### ScInCu2O4 (C2/m): adjusting the strain along [001] under uniaxial stress to set the density

To find the strain along [001] under uniaxial stress at which ScInCu2O4 (C2/m) has a density of 5.626 g/cm³ (within 0.004 g/cm³), I ran PET-OMAD-S+D3(BJ) calculations in UPET. Calculations can only be done at -1.5, -0.75, 0, +0.75 and +1.5 %.

A first calculation at 0 % returns 5.666 g/cm³. So far the value is too high. The next setting follows from the fact that stretching a crystal usually lowers its density, which points to +1.5 %. Its result is 5.623 g/cm³. The value is acceptably close to 5.626 g/cm³, so no further runs are needed. Between the calculated points, 5.626 g/cm³ would be hit at about +1.395 %.